In this example we search for a value of the biaxial strain in the (0001) plane. At that value, the volume per atom of ZrWTe2S2 (P-6m2) should be 24.96 Å³, give or take 0.02 Å³. We use rVV10 in the unnamed plane-wave code for every run. Only the following settings can be chosen for a run: 0, +0.5, +1 and +1.5 %.

We begin at 0 %. The first run gives 24.51 Å³. The current value is too low. Here the physics helps, since stretching a crystal usually gives it more volume. The next setting is therefore +1 %. It gives 24.81 Å³. Draw a straight line through the last two runs. It reaches the target at about +1.50 %. The nearest available setting is +1.5 %, which gives 24.96 Å³. That is what we wanted. The target of 24.96 Å³ is reached within the tolerance, and the search ends after three runs.